Search among crystals that contain lithium for a given Young's modulus

A search is made among 11 crystals that contain lithium for a Young's modulus of 43.2 GPa, within 3.0 GPa. One candidate at a time is calculated, with SevenNet-l3i5 in SevenNet 0.13.0.

The candidates and their formation energy, taken from earlier calculations:

| candidate | structure | formation energy (eV/atom) |
|---|---|---|
| Li2ZnCdF6 | R3 | −2.556 |
| LiNbSO | Imm2 | −1.597 |
| Li2NbSbS6 | R-3 | −0.595 |
| Li4AlGa3O8 | P1 | −2.209 |
| Na2LiRh3O6 | C2/m | −1.142 |
| Li2SbAsO6 | R3 | −1.621 |
| LiScNbS4 | P2/m | −1.368 |
| NaLiY2Se4 | Cm | −1.675 |
| LiMn4CuS8 | F-43m | −0.649 |
| LiBSe2 | P3m1 | −0.345 |
| NaLiSc4Au2O8 | P-1 | −2.526 |

The choice was guided by earlier results for crystals that contain lithium: where the formation energy is higher, the Young's modulus is mostly lower.

1. First candidate: Li4AlGa3O8. Result: 118.9 GPa.
2. Too high. Next comes Li2NbSbS6, whose formation energy is higher (−0.595 eV/atom). Result: 43.5 GPa.

This crystal meets the target. The search was completed in two runs.